This search looks for the pressure that brings the mean nearest-neighbour distance of Se2C (rutile) to 1.6821 Å, to within 0.0004 Å, using HSE06+D3 calculations in VASP. Calculations can be performed at 0, 1, 2, 3 and 4 GPa only.

The first run, at 0 GPa, gives 1.6862 Å. 1 GPa is chosen next because the value is too high and pressure usually brings the atoms closer together. The calculation returns 1.6834 Å. The result moved toward the target but fell short, so the next run is at 3 GPa, further on. It gives 1.6797 Å. Drawing a straight line through the last two results puts the target near 1.7 GPa. The next run uses 2 GPa and gives 1.6813 Å. Between 1 GPa and 2 GPa the result passes the target of 1.6821 Å, but both values stay outside the tolerance and no further setting is available. The best result is 1.6813 Å, at 2 GPa. A straight line through the two results reaches the target at about 1.6 GPa.